### A target density among crystals that contain carbon

Which of 12 crystals that contain carbon has a density of 3.03 g/cm³, to within 0.30 g/cm³? The density is calculated with PBE in VASP, one candidate at a time. Each candidate's mean atomic mass is known beforehand. The values are as follows.

| candidate | structure | mean atomic mass (u) |
|---|---|---|
| ZnSnSeC | I2_12_12_1 | 68.8 |
| ZrVC2 | P4/mmm | 41.5 |
| TiTaNbC3 | P3m1 | 59.6 |
| Ti2WMoC2N2 | Pm | 53.4 |
| SiGePbC | R3m | 80.0 |
| Ta2Nb2VC5 | Imm2 | 65.9 |
| Si2SnCO8 | P3 | 26.2 |
| GeC2N4 | Pn-3m | 21.8 |
| Al2CO | Ima2 | 20.5 |
| ZrHf4C4O | R3m | 86.9 |
| Mn6GeSnC2 | P4/mmm | 54.5 |
| ZrAlC2 | P4/mmm | 35.6 |

Earlier results for crystals that contain carbon show that those with a higher mean atomic mass mostly have a higher density. This guides the choice here, though the rule is drawn from crystals that contain carbon only. The first candidate is ZnSnSeC, with a density of 5.71 g/cm³. That is too high, so next comes a crystal with a lower mean atomic mass: Ti2WMoC2N2, at 53.4 u. It gives 8.63 g/cm³. For Ti2WMoC2N2, the result moved away from the target rather than towards it. Mean atomic mass is therefore not the whole story. The search continues. Since the value is too high, Al2CO is chosen for its lower mean atomic mass of 20.5 u. Its result is 2.93 g/cm³. That result meets the target of 3.03 g/cm³, and the search stops after three runs.